This report tracks a search among 12 crystals that contain indium for a longitudinal speed of sound of 5.93 km/s within 0.20 km/s, using PBEsol in VASP 6.6.1, one candidate per run.

The table lists the mean nearest-neighbour distance of each candidate as obtained in earlier calculations.

| candidate | mean nearest-neighbour distance (Å) |
|---|---|
| AlInTe2 (Pnma) | 2.75 |
| YScInN3 (C2/m) | 2.27 |
| VInCd2O6 (C2/m) | 1.96 |
| InI (Cmcm) | 3.21 |
| AlGaInP3 (Imm2) | 2.40 |
| Sc5InN6 (P-3m1) | 2.24 |
| Al3InP4 (P-43m) | 2.40 |
| InB3P4 (P-43m) | 2.09 |
| ScInSiGeO7 (P1) | 1.76 |
| InCdPS (R3m) | 2.52 |
| ScAlIn2N4 (Pm) | 2.00 |
| In2AsP (P3m1) | 2.57 |

For crystals that contain indium, earlier results link a larger mean nearest-neighbour distance mostly to a lower longitudinal speed of sound. The next candidate is chosen accordingly.

Starting with VInCd2O6, we obtain a longitudinal speed of sound of 6.18 km/s.

Too high. We move to a larger mean nearest-neighbour distance and take ScAlIn2N4 (2.00 Å), which gives 6.52 km/s.

With ScAlIn2N4, the value moved away from the target despite the guide, so mean nearest-neighbour distance does not account for everything. Further candidates follow. Since the value is too high, we pick InB3P4, whose mean nearest-neighbour distance is larger at 2.09 Å. The result is 7.76 km/s.

The result for InB3P4 runs against the rule of thumb, showing that mean nearest-neighbour distance is not the only factor. We continue. Since the value is too high, we pick AlGaInP3, whose mean nearest-neighbour distance is larger at 2.40 Å. The result is 5.92 km/s.

This crystal fits the target within tolerance, so the search stops here.